This memo describes a search among 12 crystals of space group P4/mmm that contain sulfur for one with an elastic constant C11 of 109 GPa, within 7 GPa. Candidates are calculated one by one with SevenNet-l3i5 in SevenNet. The following table summarises the formation energy of the candidates, taken from earlier calculations.

| candidate | formation energy (eV/atom) |
|---|---|
| Hg4Te2SeS | 0.008 |
| TlBiSeS | -0.243 |
| Cd4Te2SeS | -0.352 |
| BaSrTi2S6 | -1.583 |
| RbLaHf2S6 | -1.619 |
| CaHfSO2 | -2.663 |
| Zn4Te2SeS | -0.268 |
| SnPbSO2 | -0.854 |
| RbLaSn2S6 | -0.867 |
| NbSF2 | -2.019 |
| RbLaZr2S6 | -1.571 |
| MnCrS2 | -0.477 |

Within crystals of space group P4/mmm that contain sulfur, earlier results show a lower elastic constant C11 for most of those with a higher formation energy. This serves as a guide in choosing among the candidates.

The first candidate is CaHfSO2, whose elastic constant C11 comes out as 345 GPa. To lower the result, the next crystal has a higher formation energy: Cd4Te2SeS, at -0.352 eV/atom. Its calculation gives 90 GPa. Drawing a straight line through the two most recent results gives a formation energy of roughly -0.524 eV/atom. Among those left, MnCrS2 (-0.477 eV/atom) is nearest and yields 119 GPa. After three runs, no untried candidate lies within the expected range of formation energy, which runs from -0.477 eV/atom to -0.352 eV/atom. The nearest value recorded was 119 GPa, for MnCrS2. The search therefore ends here without a result.